The workflow varies the biaxial strain in the (001) plane for HfTi2GeO8 (Pmm2). It stops when the calculated band gap is within 0.040 eV of 2.668 eV. All runs use rev-vdW-DF2 in CP2K 2026.2. The structures used here come from a prior relaxation with r2SCAN+rVV10. Calculations are restricted to the settings -3, -2, -1 and 0 %.

At 0 %, the first run gives 2.182 eV.

With −2 %, the second run gives 2.647 eV. It is chosen because the first run, made at the end of the range, gave a value that is too low. Only one side of the range was left to search.

This meets the tolerance. The workflow ends the search.